The question is which of 9 point defects in crystals that contain tin has a substitution energy of 0.34 eV, within 0.03 eV. I calculated the substitution energy with PBE in the unnamed code, one candidate at a time. These are the change in volume per atom values from earlier calculations, one per candidate:

| candidate | crystal structure | defect | change in volume (%) |
|---|---|---|---|
| Si2Ge2Sn | R3m | Al-doped, cell of 30 atoms | 0.1 |
| Ge2Sn3C | P3m1 | Sb-doped, cell of 24 atoms | 0.8 |
| CdSnTe3 | R3m | Sb-doped, cell of 35 atoms | 0.1 |
| Si5Sn | P3m1 | Mg-doped, cell of 24 atoms | 2.1 |
| Cs2SnCl6 | Fm-3m | Al-doped, cell of 36 atoms | -1.2 |
| Si3Sn | C2/m | Bi-doped, cell of 32 atoms | 0.7 |
| SiGe2Sn3C6 | Cm | Ga-doped, cell of 36 atoms | 0.1 |
| Sn4As3 | R-3m | In-doped, cell of 28 atoms | -0.5 |
| Si4GeSn3 | P2 | Sb-doped, cell of 32 atoms | 0.2 |

Looking at earlier results for point defects in crystals that contain tin, those with a larger change in volume per atom tend to have a higher substitution energy. I used that to pick candidates.

First up: Bi-doped Si3Sn, with a substitution energy of 0.76 eV.

Since the result is above the target, I picked a crystal with a smaller change in volume per atom, Al-doped Si2Ge2Sn with 0.1 %, and got -0.11 eV.

A straight-line fit to the last two points suggests a change in volume per atom of about 0.4 %. That makes Sb-doped Si4GeSn3 (0.2 %) the best remaining pick, and it comes out at 0.34 eV.

This one meets the target of 0.34 eV, so the search ends here after three runs.